For LiC (Immm), the biaxial strain in the (001) plane giving a band gap of 3.33 eV (within 0.02 eV) is determined by PBEsol calculations in VASP. Results can be obtained for -2.4, -1.2, 0, +1.2 and +2.4 %, but not for intermediate or other settings.

Starting at 0 %, the result is 3.15 eV. Since the value is too low and one point gives no direction, -1.2 % is tried next, giving 3.04 eV. A linear estimate from the last two runs gives about +2.0 %. The closest setting available is +2.4 %, which yields 3.34 eV. With the target of 3.33 eV met within tolerance, no further run is needed. The search took three runs.